# A chosen effective hole mass sought among crystals that contain cadmium

Calculations with PBE in VASP 6.6.1 were used to find, among 11 crystals that contain cadmium, one whose effective hole mass is 0.16 mₑ, within 0.01 mₑ. One candidate was calculated at a time.

The table below gives the band gap for each candidate, as obtained in earlier calculations.

| candidate | band gap (eV) |
|---|---|
| RbCd2BO3F2 (R32) | 2.20 |
| ZnCdTe2 (Pmm2) | 0.73 |
| BeCd2SeS2 (Imm2) | 1.20 |
| Cd3PbSeS3 (P3m1) | 1.05 |
| Zn4CdTe2Se2S (Cm) | 0.77 |
| Li4ZnCd3P4 (P-43m) | 0.79 |
| Mg2Cd2Te3Se (R3m) | 0.72 |
| MgCd4S5 (R3m) | 1.30 |
| Cd4TeS3 (P-43m) | 0.66 |
| Mg2Cd3Hg3S8 (P222) | 0.88 |
| Zn2Cd2TeSe3 (Fmm2) | 0.60 |

For crystals that contain cadmium, a larger band gap has been found in earlier results to go mostly with a larger effective hole mass. The choice was guided by this.

For Mg2Cd3Hg3S8, the first candidate, the effective hole mass came out as 0.30 mₑ.

To bring the result down, Zn4CdTe2Se2S was taken next, as its band gap of 0.77 eV is smaller. It gave 0.19 mₑ.

The last two results, joined by a straight line, reach the target at a band gap of about 0.74 eV. The candidate nearest to this, ZnCdTe2 (0.73 eV), gave 0.15 mₑ.

With this value the target of 0.16 mₑ is reached within the tolerance, and this crystal was taken as the answer after three runs.